It is to be found which of 10 crystals that contain silicon reaches a band gap of 0.542 eV to within 0.100 eV. For this, LDA calculations in CP2K are run on one candidate at a time. All calculations were performed on structures previously relaxed with PBE.

The table below lists the known mean atomic mass of each candidate.

```
candidate	structure	mean atomic mass (u)
Si2Ge	Cm	42.9
Si3GeSn4O16	Imm2	37.0
AlCuSiSe4	Ama2	62.1
YAgSi	P-62m	75.0
FeSi	P6_3/mmc	42.0
TiSiO4	P2	23.3
SiGe	P3m1	50.4
Si2SnCO8	C2	26.2
CoNiMo2Si8	P2/m	44.5
TiV4Si3	I4/mcm	42.0
```

Among crystals that contain silicon, a higher mean atomic mass has mostly been found together with a smaller band gap in earlier results. The choice of the next candidate is guided by this.

A first calculation was made for TiSiO4, giving 3.727 eV. Since the result was too high, AlCuSiSe4 was chosen next for its higher mean atomic mass of 62.1 u. A value of 0.000 eV was obtained. A linear estimate from the last two results places the target near a mean atomic mass of 56.5 u. The closest remaining candidate is SiGe, at 50.4 u, for which 0.479 eV was obtained. This is the crystal that was looked for, and no further candidates are examined. In total, three runs were required.